The transverse speed of sound was to come to 1.265 km/s, within 0.060 km/s, for one of 12 crystals that contain nickel. The candidates were calculated singly with CHGNet 0.3.0 in the chgnet package.

The candidates, with their volume per atom from earlier calculations, were as follows.

```
candidate	structure	volume per atom (Å³)
HfNiO3	R-3	11.52
ScNiSb	half-Heusler	19.20
K2NiF6	Fm-3m	15.37
Ni3Ge	Cu3Au type	11.36
NiSi	P4/mmm	11.14
NiCuO4	Imma	11.28
ZrTiCoNiO6	R3	11.14
Ca6Ti2CoNiO12	R32	12.27
MnNi2O3	P-3m1	10.07
La2NiSnO6	P2_1/c	13.30
NiF2	rutile	11.54
La2CdNiO6	R-3	12.92
```

The choice was guided by earlier results for crystals that contain nickel, in which a larger volume per atom mostly went with a lower transverse speed of sound.

First, Ni3Ge was calculated: 1.922 km/s. This was too high, so a crystal with a larger volume per atom came next: K2NiF6, whose volume per atom was 15.37 Å³. It gave 1.852 km/s. The result was too high. Next came ScNiSb, with a larger volume per atom of 19.20 Å³, which gave 1.071 km/s. Search stopped after three runs. The results and the guiding rule placed the volume per atom of the wanted crystal between 15.37 Å³ and 19.20 Å³. No candidate left untried had a volume per atom in that interval. Closest result: ScNiSb, with 1.071 km/s.